The task is to bring the volume per atom of Hg8Te7Se (Pmm2) to 34.596 Å³, within 0.050 Å³, by changing the biaxial strain in the (001) plane. Each run is an r2SCAN calculation in VASP. The choice is limited to -2.4, -1.2, 0, +1.2 and +2.4 %. A run at a setting in between is not possible.

The first setting is 0 %. It gives 34.821 Å³. So far the result is too high. Because stretching a crystal usually gives it more volume, the next setting is -2.4 %. It gives 34.280 Å³. The linear estimate from the last two runs is about -1.0 %. The closest setting we can use is -1.2 %. There the result is 34.568 Å³. That is within the tolerance, so the search stops here.

The table below lists all runs in the order they were made.

| strain (%) | volume per atom (Å³) |
|---|---|
| 0 | 34.821 |
| -2.4 | 34.280 |
| -1.2 | 34.568 |